For SiC (zinc blende), we look for the pressure that gives a volume per atom of 9.55 Å³, to within 0.03 Å³. Each run is a Tersoff calculation in LAMMPS. We can carry out runs at 0, 5, 10 and 15 GPa and at no other settings.

The first run, at 0 GPa, gives 10.09 Å³. So far the value is too high. Physics gives a clear hint here: pressure lowers the volume per atom. Following that hint, we move to 10 GPa and obtain 9.68 Å³.

By a straight-line estimate from the two latest runs, we need about 13.2 GPa. The closest setting is 15 GPa, which gives 9.54 Å³. The search is finished, since this value is close enough to 9.55 Å³. It took three runs.